Which of 10 films that contain phosphorus has an electron affinity of 4.76 eV, within 0.09 eV? To find out, we calculate the electron affinity of one candidate after another with rSCAN in VASP 6.6.1. Before these calculations, all structures were relaxed with r2SCAN.

For each candidate, the band gap is already known from previous calculations. The values are:

| candidate | crystal structure | film | band gap (eV) |
|---|---|---|---|
| Ga5As3P2(100) | Imm2 | 7.9 Å | 1.38 |
| Al2PN(100) | P-4m2 | 16.0 Å | 1.00 |
| GaInP2(11-20) | R3m | 6.0 Å | 0.81 |
| B2PN(11-20) | R3m | 10.1 Å | 0.22 |
| In3SbP2(010) | Imm2 | 12.9 Å | 0.73 |
| Al3AsPN(11-20) | P3m1 | 7.3 Å | 1.68 |
| AlB3P2N2(010) | Cm | 7.6 Å | 1.03 |
| Sr3P4(010) | Fdd2 | 4.3 Å | 1.57 |
| SrCaPCl(110) | P4/mmm | 15.2 Å | 0.92 |
| Al4As3P(010) | Cm | 9.9 Å | 2.01 |

For films that contain phosphorus, previous results indicate that the electron affinity is mostly smaller where the band gap is larger. This trend is used to choose candidates. The search begins with Sr3P4(010). Its calculated electron affinity is 1.79 eV. To bring the value up, we go to a smaller band gap. The candidate B2PN(11-20), at 0.22 eV, gives 4.74 eV. It matches the target of 4.76 eV within the tolerance, and the search stops after two runs.